In this example we had 8 crystals that contain lanthanum and wanted to find one with an elastic constant C44 of 33.8 GPa, within 1.0 GPa. We calculated the elastic constant C44 with PW91 in SIESTA, one candidate at a time.

Before starting, we collected the volume per atom of every candidate from earlier calculations, as shown in the following table.

| candidate | volume per atom (Å³) |
|---|---|
| LaAg (CsCl type) | 27.298 |
| LiLaAg2 (P4/mmm) | 23.134 |
| LaH2 (fluorite) | 15.084 |
| LaP (rock salt) | 27.900 |
| LaN (rock salt) | 18.880 |
| LaGa2 (P6/mmm) | 24.271 |
| LaZnPt2 (P4/mmm) | 19.661 |
| LaO (rock salt) | 17.317 |

Our choice was guided by earlier results for crystals that contain lanthanum. In those, a larger volume per atom had mostly come with a lower elastic constant C44.

1. We began with LaH2 and obtained an elastic constant C44 of 48.8 GPa.
2. This was too high, so next we chose a crystal with a larger volume per atom: LaN, whose volume per atom is 18.880 Å³. It gave 75.8 GPa.
3. The result for LaN moved away from the target, against the rule of thumb. So the volume per atom was not all that mattered. We continued the search. Since the value was too high, the next candidate needed a larger volume per atom. We took LaP (27.900 Å³), which gave 34.0 GPa.

This crystal met the target of 33.8 GPa within the tolerance, so we stopped.